Goal: find among 14 crystals of four elements a crystal whose Debye temperature is 863 K, within 20 K. Each candidate was calculated separately with PET-MAD-S 1.6 in UPET.

The mean nearest-neighbour distance of each candidate was already known from earlier calculations and is listed below.

```json
[
  {"candidate": "ZrHfTi2N4", "structure": "I-4m2", "mean nearest-neighbour distance (Å)": 2.1722},
  {"candidate": "Sc2Al3InN6", "structure": "Amm2", "mean nearest-neighbour distance (Å)": 2.0406},
  {"candidate": "V2SiAs2S2", "structure": "P-6m2", "mean nearest-neighbour distance (Å)": 2.3904},
  {"candidate": "Na2CuSbI6", "structure": "P4/m", "mean nearest-neighbour distance (Å)": 2.9992},
  {"candidate": "PdPtSbAs", "structure": "P3m1", "mean nearest-neighbour distance (Å)": 2.6738},
  {"candidate": "BaSrCd4P4", "structure": "C2/m", "mean nearest-neighbour distance (Å)": 2.7530},
  {"candidate": "Al2In2SbAs3", "structure": "Pmm2", "mean nearest-neighbour distance (Å)": 2.5478},
  {"candidate": "Zn4HgSe2S3", "structure": "Cm", "mean nearest-neighbour distance (Å)": 2.3873},
  {"candidate": "Ga2InAsN2", "structure": "P3m1", "mean nearest-neighbour distance (Å)": 2.0975},
  {"candidate": "Zn6BeHgS8", "structure": "P3m1", "mean nearest-neighbour distance (Å)": 2.3022},
  {"candidate": "Cd5Te2SeS2", "structure": "R3m", "mean nearest-neighbour distance (Å)": 2.6281},
  {"candidate": "Zn2CdTe2Se", "structure": "P3m1", "mean nearest-neighbour distance (Å)": 2.5899},
  {"candidate": "AlGaBiP", "structure": "Pmm2", "mean nearest-neighbour distance (Å)": 2.5008},
  {"candidate": "Al2Ga2SbAs3", "structure": "R3m", "mean nearest-neighbour distance (Å)": 2.4777}
]
```

Among crystals of four elements, a larger mean nearest-neighbour distance had mostly gone with a lower Debye temperature in earlier results, and we chose candidates accordingly.

The search began with Cd5Te2SeS2. Its Debye temperature was 185 K.

This was too low, so a crystal with a smaller mean nearest-neighbour distance came next: Sc2Al3InN6, whose mean nearest-neighbour distance is 2.0406 Å. It gave 849 K.

This crystal met 863 K, which ended the search after two runs.